### Density of Mg2Ge (antifluorite) as a function of pressure

For Mg2Ge (antifluorite), the pressure is sought at which the density equals 3.243 g/cm³ within 0.008 g/cm³. All runs use r2SCAN in VASP. Calculations are available only at the following settings: 0, 1, 2 and 3 GPa.

The first run, at 0 GPa, gives 3.138 g/cm³. At this point the value is too low. From physics, pressure raises the density, so 2 GPa comes next, with a result of 3.246 g/cm³. With that, the result lies within the tolerance, and the search stops after two runs.